### A target shear modulus among crystals of space group R3m that contain arsenic

Here there are 8 crystals of space group R3m that contain arsenic, and the goal is the one whose shear modulus comes to 64.2 GPa, within 1.0 GPa. Each candidate is calculated separately with PBEsol, using Quantum ESPRESSO 7.5. The earlier calculations give us the volume per atom of every candidate, as the table shows:

| candidate | volume per atom (Å³) |
|---|---|
| Al4SbAs2P | 23.7 |
| GaTlAsP | 24.8 |
| InCdAsS | 26.5 |
| B5As2P3 | 12.4 |
| Ga4SbAs2P | 23.4 |
| GaBAs2 | 18.0 |
| Al3Ga2As3P2 | 21.8 |
| AlBAs2 | 18.1 |

We lean on earlier results for crystals of space group R3m that contain arsenic here, which show that those with a larger volume per atom mostly have a lower shear modulus. We start with B5As2P3, and its shear modulus comes out as 146.9 GPa. The value lies above the target. A crystal with a larger volume per atom should help, so Al3Ga2As3P2 (21.8 Å³) is next, giving 43.9 GPa. We're below the target, so we pick AlBAs2, whose volume per atom of 18.1 Å³ is smaller. That gives 59.9 GPa. The linear estimate from the last two results is a volume per atom of about 17.1 Å³. Of those left, GaBAs2 is nearest, with 18.0 Å³, and it comes out at 64.7 GPa. That matches the target of 64.2 GPa, so this is the crystal the search was after.